The aim is to find the volume per atom at which PbS (rock salt) has a band gap of 0.54 eV (tolerance 0.02 eV). Calculations were run with BLYP+D4 in VASP. The available settings are limited to 24.52, 25.564, 26.607 and 27.129 Å³.

Starting at 25.564 Å³, the value obtained is 0.41 eV.
Too low so far. To establish the direction, a second point is taken at 24.52 Å³, which yields 0.25 eV.
The last two runs, joined by a straight line, point to about 26.41 Å³. Taking the nearest available setting, 26.607 Å³, gives 0.54 eV.
The value is accepted, being within the tolerance, and the search ends.